Biaxial strain in the (001) plane as a control on the minimum direct gap of SiGeN2O (Cm)

Using PBEsol in GPAW, the biaxial strain in the (001) plane is varied until the minimum direct gap of SiGeN2O (Cm) lies within 0.03 eV of 4.56 eV. The available settings were limited to -3.6, -2.4, -1.2 and 0 %.

A first run is made at 0 % and gives 3.93 eV.

With the first setting already at the limit of the range and its result too low, every remaining candidate lies on one side. Next in line is −1.2 %, with a result of 4.15 eV.

Drawing a straight line through the last two results puts the target at about −3.4 %. Of the available settings, −3.6 % is nearest, and it gives 4.56 eV.

With this value inside the tolerance, the search stops after three runs.

The table that follows gives every run in the sequence in which it was carried out.

| strain (%) | minimum direct gap (eV) |
|---|---|
| 0 | 3.93 |
| −1.2 | 4.15 |
| −3.6 | 4.56 |